# Finding the biaxial strain in the (11-20) plane that gives AuSn (NiAs type) the wanted density

The goal is a density of 11.69 g/cm³ for AuSn (NiAs type), with a tolerance of 0.02 g/cm³, and the setting we vary is the biaxial strain in the (11-20) plane. Each run is a PET-MAD-S 1.6 calculation in UPET. The set of possible runs is limited to -4.5, -3, -1.5 and 0 %.

Starting at 0 %, the result is 11.42 g/cm³.

The value so far is too low. We know that stretching a crystal usually lowers its density, so the next setting should lie on the side that corrects this. That points to −1.5 %, which gives 11.55 g/cm³.

A straight line through the last two results hits the target at roughly −3.1 %. The nearest setting to that is −3 %, which gives 11.69 g/cm³.

Since this is within the tolerance of the target value, there is no need for another run.